To identify, among 9 films that contain gallium, a crystal with an ionisation energy of 5.112 eV to within 0.050 eV, PBE calculations in SIESTA are carried out for one candidate after another. Structural relaxation had been carried out in advance with LDA.

Earlier calculations give the band gap of each candidate, as listed in the table below.

```
candidate	crystal structure	film	band gap (eV)
Ga2AsP(11-20)	R3m	5.8 Å	0.2
Ga2GeTe(11-20)	R3m	8.3 Å	0.6
Ga3As2N(11-20)	P3m1	3.7 Å	2.2
InGaZnO4(11-20)	R3m	4.9 Å	1.3
GaAlSb2(11-20)	R3m	4.3 Å	1.3
GaAgO2(11-20)	P3m1	6.2 Å	0.9
Ga2O3(100)	C2/m	5.9 Å	2.4
AlGa4As3P2(11-20)	R3m	7.8 Å	1.1
Ga3AlAs4(010)	Cm	9.9 Å	1.4
```

In earlier results for films that contain gallium, the band gaps and ionisation energies have mostly risen together, a larger band gap usually meaning a higher ionisation energy. The selection follows this pattern.

1. We begin with GaAlSb2(11-20), which gives 4.796 eV.
2. This is too low, so a crystal with a larger band gap is taken next: Ga3AlAs4(010), whose band gap is 1.4 eV. It gives 5.120 eV.

This is the crystal that was looked for, and no further candidates need be examined.